### Selection of crystals that contain lead by elastic constant C44

The aim is to identify, among 9 crystals that contain lead, a crystal whose elastic constant C44 is 44 GPa within 2 GPa. Calculations with AM05 in VASP are performed on one candidate at a time.

Previous calculations have established the mean nearest-neighbour distance of each candidate, and these values are summarized in the table.

<table>
<tr><th>candidate</th><th>mean nearest-neighbour distance (Å)</th></tr>
<tr><td>SrPbO3 (cubic perovskite)</td><td>2.31</td></tr>
<tr><td>PbS (wurtzite)</td><td>2.87</td></tr>
<tr><td>FeRu2Pb (Heusler)</td><td>2.69</td></tr>
<tr><td>Sr2TiPbO6 (P4/mmm)</td><td>2.15</td></tr>
<tr><td>Mg2Pb (antifluorite)</td><td>2.98</td></tr>
<tr><td>LiPd2Pb (Heusler)</td><td>2.76</td></tr>
<tr><td>CsPbI3 (cubic perovskite)</td><td>3.43</td></tr>
<tr><td>PbS (rock salt)</td><td>2.96</td></tr>
<tr><td>Cd2PbSe2S (P-3m1)</td><td>2.82</td></tr>
</table>

In crystals that contain lead, a larger mean nearest-neighbour distance has usually been associated with a lower elastic constant C44. This observation, limited to crystals that contain lead, guides the order in which candidates are examined.

The search begins with CsPbI3, for which the calculation gives 4 GPa. Because this value is below the target, the next calculation concerns PbS (rock salt), whose mean nearest-neighbour distance is smaller, at 2.96 Å. It returns 21 GPa. According to a straight line through the two most recent results, the target corresponds to a mean nearest-neighbour distance of about 2.32 Å. The candidate closest to this value is SrPbO3, with 2.31 Å, and it produces 45 GPa. The result matches the target of 44 GPa, so this crystal is the one sought, found after three runs.